Task: determine the biaxial strain in the (0001) plane for which the mean nearest-neighbour distance of TaSiC2 (P3m1) equals 1.964 Å to within 0.001 Å, using MACE-MPA-0 calculations in MACE. The runs are restricted to 0, +1.5, +3 and +4.5 %, and no other settings are available.

We start at 0 % and obtain 1.950 Å. So far the result is too low, and stretching a crystal usually moves its atoms apart. This points to +3 %, where we obtain 1.957 Å. Not far enough yet. Going on to +4.5 % gives 1.964 Å. This is within the tolerance of the target, so the search ends here.